Calculations with MACE-MPA-0 in MACE determine the biaxial strain in the (001) plane that brings the volume per atom of AlMo4S8 (F-43m) to 18.24 Å³ within 0.03 Å³. Runs are possible only at -1.5, -0.75, 0, +0.75 and +1.5 %.

The first run, at 0 %, gives 18.13 Å³. Current value: too low. Because stretching a crystal usually gives it more volume, the search moves to +1.5 % and obtains 18.36 Å³. The last two runs, joined by a straight line, put the target near +0.72 %. At +0.75 %, the closest setting available: 18.25 Å³. The search is complete after three runs, as this result lies within tolerance.